The question here is which share of Sc replaced by Y gives CuScO2 (R-3m) a mean nearest-neighbour distance of 1.904 Å, within 0.002 Å. We calculate the mean nearest-neighbour distance with HSE06, using the unnamed code. For this question, the available settings are 0, 33.3, 66.7 and 100 %, and we cannot compute any values in between.

We begin with a run at 100 %, which gives 1.935 Å. I start at one end of the range, and the result is too high. This leaves settings on one side only. With 66.7 %, the value becomes 1.924 Å. From a linear estimate based on the last two runs, we expect the target near 6 %. We run at 0 %, the closest available setting, and obtain 1.903 Å. This lies within the tolerance of the target, so the search ends after three runs.